This section asks one question. What biaxial strain in the (0001) plane gives TaNbC2 (P-6m2) a maximum zone-centre phonon frequency without LO shift of 665 cm⁻¹, within 1 cm⁻¹? Runs with PBE in the unnamed code settle it. Only the settings -0.8, 0, +0.8 and +1.6 % are available for runs.

At +0.8 %, the first run yields 675 cm⁻¹. The value is too high. A single run gives no direction, so we try +1.6 %. The result is 680 cm⁻¹. By a linear estimate from the last two runs, the target lies near -0.80 %. The closest setting is -0.8 %. Its result is 665 cm⁻¹. This is within the tolerance, and the search ends.